Controlling the lattice parameter a of MnNi2Sb (Heusler) through the share of Ni replaced by Li

We searched for the share of Ni replaced by Li that brought the lattice parameter a of MnNi2Sb (Heusler) to 6.093 Å, within 0.003 Å, using PBE calculations performed with VASP. The grid of settings comprised 0, 6.25, 12.5 and 25 % only.

The first run, at 0 %, gave 6.065 Å. The starting run was made at the end of the available range, and its value was too low. Only settings on one side were left, and 6.25 % was tried next. It gave 6.076 Å.

From the last two points, a linear estimate put the target at roughly 15.9 %. The closest setting, 12.5 %, was used next and gave 6.091 Å. This agreed with the target of 6.093 Å within the tolerance, and no more runs were needed after three runs.